Question: at what share of Pt replaced by Ni is the lattice parameter b of AuPdPt2 (Pmm2) equal to 4.459 Å, within 0.020 Å? Method: MACE-MPA-0 calculations with MACE. Only the settings 0, 25, 50, 75 and 100 % are available for runs.

At 100 %, the first result is 4.307 Å. The first result, taken at an end of the range, was too low. That leaves settings on one side only, so we go on with 50 %, which yields 4.592 Å. Draw a straight line through the last two results: it hits the target near 73 %. The nearest setting we can use is 75 %, and it gives 4.458 Å. That is close enough to 4.459 Å, so we stop.